# Adjusting number of layers to reach a target ionisation energy in PbO (P4/nmm)

This search looks for the number of layers that brings the ionisation energy of PbO (P4/nmm) to 5.4 eV within 0.1 eV. All runs use HSE06@PBE in GPAW. As input, the calculations used structures previously relaxed with rVV10. We can run the calculations at 1, 2, 3 and 4 layers, and at no other settings.

At 4 layers, the first result is 4.8 eV. Too low at the extreme setting means the remaining settings are all on one side. The next run uses 3 layers and returns 4.9 eV. Going further in the same direction, the run at 1 layer gives 5.4 eV. That is close enough to 5.4 eV, and the search stops after three runs.

For reference, all runs carried out so far are collected here in the order they were made.

| layers | ionisation energy (eV) |
|---|---|
| 4 | 4.8 |
| 3 | 4.9 |
| 1 | 5.4 |